**The lattice parameter b of La2TaNbO8 (C2) as a function of share of La replaced by Y, with a search for a target value**

I look for the share of La replaced by Y at which the lattice parameter b of La2TaNbO8 (C2) comes to 11.435 Å, within 0.030 Å, using PBEsol in CP2K 2026.2. My calculations cover 0, 25, 50, 75 and 100 % and nothing else.

At 50 %, the first result is 11.158 Å.
This is below the target, and one run does not show which way to move. A second run at 75 % gives 11.033 Å.
That moved away from the target, so the next run is at 0 %, on the other side, with 11.444 Å.
That is close enough to the target of 11.435 Å, and the search ends here.
Interpolating between the runs, I estimate that exactly 11.435 Å lies at about 1.6 %.

The table below lists all runs described above, in the order I made them.

| share replaced (%) | b (Å) |
|---|---|
| 50 | 11.158 |
| 75 | 11.033 |
| 0 | 11.444 |